The question addressed is at which pressure the density of Pb (fcc) comes to 12.3 g/cm³, within 0.2 g/cm³. It is answered with PBEsol calculations in the unnamed code. Runs are restricted to -2, -1, 0, 0.9, 2.1, 4.5, 9, 15, 22.5 and 30 GPa.

The search is started at 0 GPa, where 11.5 g/cm³ is obtained. Because pressure raises the density, and the value so far is too low, the search was moved to 4.5 GPa. A value of 12.4 g/cm³ was found. With this, 12.3 g/cm³ is reached within the tolerance, and no further setting is tried.